The goal is a density of 6.96 g/cm³ for CdPbS2 (Cm), within 0.01 g/cm³, by adjusting the pressure. The runs below were done with r2SCAN+rVV10 in VASP. Only the following settings can be run: 0, 0.5, 1 and 1.5 GPa.

At 0 GPa the result is 6.72 g/cm³. The value so far is too low. Since pressure raises the density, the next setting to try is 0.5 GPa, which gives 6.81 g/cm³. A straight line through the last two runs reaches the target at about 1.33 GPa. The nearest available setting is 1.5 GPa, which gives 6.95 g/cm³. That is within tolerance of the target, so the search stops here.

The full list of runs, in the order they were carried out, is below.

| pressure (GPa) | density (g/cm³) |
|---|---|
| 0 | 6.72 |
| 0.5 | 6.81 |
| 1.5 | 6.95 |